## Search over biaxial strain in the (100) plane for a chosen density of ZrPtS4 (P2/m)

A density of 5.694 g/cm³, within 0.007 g/cm³, is targeted for ZrPtS4 (P2/m) by varying the biaxial strain in the (100) plane. All runs were made in VASP 6.6.1 with rev-vdW-DF2. Runs can only be performed at the following settings: -0.75, 0, +0.75 and +1.5 %.

The first run, at 0 %, gives 5.642 g/cm³. The value so far is too low. Since stretching a crystal usually lowers its density, the next run uses -0.75 %, which gives 5.690 g/cm³. With this, the tolerance is satisfied and the search was stopped.